**Finding the shear strain between [11-20] and [1-100] at which Al2GaB3N6 (P3m1) has a desired minimum direct gap**

The aim was to find the shear strain between [11-20] and [1-100] at which Al2GaB3N6 (P3m1) attained a minimum direct gap of 4.86 eV within 0.01 eV. Calculations were performed with HSE03 in the unnamed plane-wave code. All calculations used structures previously relaxed with r2SCAN. Only the settings 0, +1.5, +3 and +4.5 % were available for the calculations.

A first calculation was performed at 0 % and yielded 4.92 eV. An extreme setting was used first, and its result was too high. This left settings on one side only. Of these, +3 % was calculated next, with a result of 4.79 eV. A linear estimate based on the last two runs gave about +1.4 %, and the next calculation was made at the nearest setting, +1.5 %. It gave 4.85 eV. The target of 4.86 eV was thus met within the tolerance, and no further runs were made.